We now ask at which pressure the maximum zone-centre phonon frequency without LO shift of HfAu2 (I4/mmm) reaches 155.4 cm⁻¹, to within 0.4 cm⁻¹, and we answer this with calculations using WC in SIESTA. In answering this, we are restricted to the settings at which a run can be made, namely 0, 3, 6 and 9 GPa.

The first run, at 0 GPa, gives 153.4 cm⁻¹. A value that is too low at an end of the range tells us which way to go, since settings exist on one side only. The next step is 3 GPa, and this run gives 155.6 cm⁻¹. The result therefore lies close enough to the target of 155.4 cm⁻¹, and we stop after two runs. If we interpolate between the runs, the value of exactly 155.4 cm⁻¹ corresponds to about 2.73 GPa.